# The bulk modulus of crystals that contain gallium and the closest match to a target

Of 11 crystals that contain gallium, one is sought whose bulk modulus comes to 72.35 GPa, within 2.00 GPa. Each candidate is calculated in turn with LDA in VASP. The formation energy of each candidate is known from earlier calculations and is listed below.

| candidate | formation energy (eV/atom) |
|---|---|
| VGaO4 (Cmcm) | −2.46 |
| Ga2InSb3 (I-4m2) | −0.09 |
| Ga3SbAsP (P3m1) | −0.23 |
| Ga4Sb2AsP (I-4) | −0.22 |
| Ga3InSb4 (P-43m) | −0.10 |
| AlGaIn2As4 (Pmm2) | −0.28 |
| Ga3SbP2 (P3m1) | −0.24 |
| GaBSbP (P3m1) | −0.02 |
| Al2Ga2InAs5 (Imm2) | −0.34 |
| Ga3Sb2As (I-4m2) | −0.16 |
| GaIn3SbP3 (R3m) | −0.16 |

For crystals that contain gallium, earlier results link a higher formation energy to a lower bulk modulus in most cases. The choice of the next candidate follows this trend. The search starts with AlGaIn2As4, which gives 66.87 GPa. Too low, so the search moves to a lower formation energy. The choice is Al2Ga2InAs5, with −0.34 eV/atom, which gives 71.63 GPa. This is the crystal that was looked for, and the search stops here.